Finding the strain along [0001] under uniaxial stress that gives Cu2AgPt (R-3m) the wanted density

We want to know at what strain along [0001] under uniaxial stress the density of Cu2AgPt (R-3m) comes to 12.815 g/cm³, give or take 0.010 g/cm³. To find out, we run EAM in LAMMPS. Calculations are limited to this set: -1.6, -0.8, 0, +0.8 and +1.6 %.

We start at 0 % and get 12.920 g/cm³.

We know that stretching a crystal usually lowers its density. With the current value too high, that points towards +1.6 %, and the run there gives 12.817 g/cm³. The result lies within the tolerance, which completes the search.